# Finding the right pressure for a target volume per atom in Al2GaBAs4 (Cm)

My question here is simple: what pressure brings the volume per atom of Al2GaBAs4 (Cm) to 20.53 Å³, give or take 0.05 Å³? To find out, I ran PET-MAD-S 1.6 calculations in UPET 0.3.1. Only the following settings could be computed: 0, 1, 2 and 3 GPa.

I started at 0 GPa and got 20.82 Å³.
So far the value was too high. It is well established that pressure lowers the volume per atom, so the next setting to try was 1 GPa, and it gave 20.52 Å³.
That result lies within the tolerance, so two runs were all it took.